Screening selenium-doped crystals for a target change in volume per atom

We look for a crystal among 10 selenium-doped crystals whose change in volume per atom is 0.81 %, to within 0.07 %. Each candidate is calculated in turn with PET-MAD-S 1.6, using UPET 0.3.1.

For each candidate, the distance to the site's neighbours is already known from previous calculations. The values are:

```
candidate    crystal structure                      defect  mean distance to neighbours (Å)
GaSb               zinc blende  Se-doped, cell of 32 atoms                            2.639
CoPtO2                    R-3m  Se-doped, cell of 28 atoms                            2.029
BaZn2P2                 I4/mmm  Se-doped, cell of 25 atoms                            2.653
Al3SbAs2                  Imm2  Se-doped, cell of 30 atoms                            2.589
GaP                zinc blende  Se-doped, cell of 32 atoms                            2.532
Al3In2As5                 Imm2  Se-doped, cell of 30 atoms                            2.658
AlGa3Sb2As2               P3m1  Se-doped, cell of 32 atoms                            2.612
Cu4BrCl3                  P3m1  Se-doped, cell of 32 atoms                            2.294
Al5GaAs3N3                P3m1  Se-doped, cell of 48 atoms                            2.453
NiS                  NiAs type  Se-doped, cell of 36 atoms                            2.460
```

Among selenium-doped crystals, a larger distance to the site's neighbours has mostly gone together with a smaller change in volume per atom in earlier results. The search uses this as a guide. The first candidate is Se-doped GaSb, and its change in volume per atom comes out as -0.44 %. Since the value is too low, the next candidate is Se-doped NiS, with a smaller distance to the site's neighbours of 2.460 Å. Its result is 0.86 %. The search is complete after two runs, with this crystal as the result.